### Looking for the biaxial strain in the (001) plane that gives La2TeO2 (I4/mmm) the wanted strain normal to the plane

At which biaxial strain in the (001) plane does the strain normal to the plane of La2TeO2 (I4/mmm) come to −1.03 %, give or take 0.20 %? We answer this with PBE runs in VASP. The available settings are limited to -2, -1, +1 and +2 %, and the answer must be sought among these.

Run 1 at +2 % gives −1.51 %. The value so far is too low. Since a crystal that is stretched in a plane usually gets thinner across it, the next run uses −1 %, which gives 0.75 %. Going by a linear estimate, about +1.4 %. The nearest setting is +1 %, giving −0.76 %. Neither +1 % nor +2 % gets within the tolerance of the target, although −1.03 % lies between their results and the two settings are neighbours. The nearer one is +1 %, with −0.76 %. A straight line through both results crosses −1.03 % at about +1.4 %.